Our goal is a Poisson's ratio of 0.30 for Rb2Se (antifluorite), within 0.01, and the setting we can change is the pressure. We find it by running PBEsol calculations in Quantum ESPRESSO 7.5. Before we look for an answer, keep in mind that calculations can only be run at a fixed set of settings, namely 0, 0.5, 1 and 2 GPa.

The first run, at 1 GPa, gives 0.34. We are too high so far. A single run does not show which way to go, so a second run at 0.5 GPa is needed. It gives 0.32. The last two runs define a straight line, and that line reaches the target near 0.00 GPa. The closest setting on offer is 0 GPa. It gives 0.30. Because this is within the tolerance, the search is finished after three runs.